At which biaxial strain in the (010) plane does the mean nearest-neighbour distance of Al3In3As4P2 (Cm) reach 2.4729 Å, within 0.0010 Å? Calculations with PBEsol in VASP 6.6.1 answer this. Calculations are available only at the following settings: -0.8, 0, +0.8 and +1.6 %.

A first calculation at -0.8 % yields 2.4638 Å. So far the result is too low. It is known that stretching a crystal usually moves its atoms apart. The search therefore continues with +0.8 % and obtains 2.4834 Å. The linear estimate from the last two runs is about -0.06 %. We take 0 %, the nearest setting available, and obtain 2.4736 Å. That falls within the tolerance, which ends the search. It took three runs in total.